Tuning the minimum direct gap of CdS (P6_3mc) by pressure

Calculations with AM05 in VASP 6.6.1 determine the pressure at which the minimum direct gap of CdS (P6_3mc) comes to 1.099 eV, within 0.008 eV. Geometries were taken from a prior relaxation with PBE. Runs are available only at 0, 1.5, 3 and 4.5 GPa.

The search starts at 0 GPa, which gives 1.041 eV. An end-of-range setting was used first. Its value was too low, and only one direction was left open. The next run, at 3 GPa, gave 1.151 eV. By a straight line through the two latest values, the target lies at about 1.6 GPa. At 1.5 GPa, the nearest setting, the result is 1.099 eV. This meets the target of 1.099 eV within the tolerance, and the search stops after three runs.